We seek a crystal with a mean nearest-neighbour distance of 2.500 Å, within 0.040 Å, among 13 crystals of space group P3m1. Each candidate is calculated in turn with r2SCAN+rVV10, using the unnamed code.

The table below lists the candidates together with their mean atomic mass, which is already known.

```
candidate    mean atomic mass (u)
Sn3I5Br                       119
HfCuN2                         68
MgHfGe2O5                      48
Al3GaP2N2                      30
AlGaSbN                        58
AlBSeC                         32
In3BN4                         51
BiAsTe2                       135
Ge3Sn                          84
Ti2CrSe2S4                     48
Ga3Sb2As3N4                    61
TaWSe2S2                       98
GaGeBi3Se7                    110
```

Among crystals of space group P3m1, the mean atomic mass and the mean nearest-neighbour distance mostly rise together, according to earlier results. The search uses this relation.

For the first candidate, HfCuN2, the mean nearest-neighbour distance is 2.005 Å. Since the result is too low, a candidate with a higher mean atomic mass is chosen. GaGeBi3Se7 has a mean atomic mass of 110 u and gives 2.781 Å. The last two results define a straight line that meets the target at a mean atomic mass near 95 u. The candidate TaWSe2S2, with 98 u, comes closest. The calculation gives 2.479 Å. This is the crystal that was looked for. No further candidate needs to be examined.